## Adjusting share of In replaced by Al to reach a target lattice parameter c in ScIn3O6 (R3)

For ScIn3O6 (R3), the share of In replaced by Al is varied until the lattice parameter c comes to 13.2087 Å within 0.0200 Å, with each run calculated by PBEsol in VASP. Runs are possible only at the following settings: 0, 33.3, 50, 83.3 and 100 %.

The first run, at 50 %, gives 13.7241 Å. Next comes 83.3 %, because the value is too high and one run alone does not tell which way to go. This gives 13.2814 Å.

Since the value moved the right way but fell short, 100 % is tried next, with a result of 13.2222 Å. Here the result falls within the tolerance around the target 13.2087 Å, and the search ends.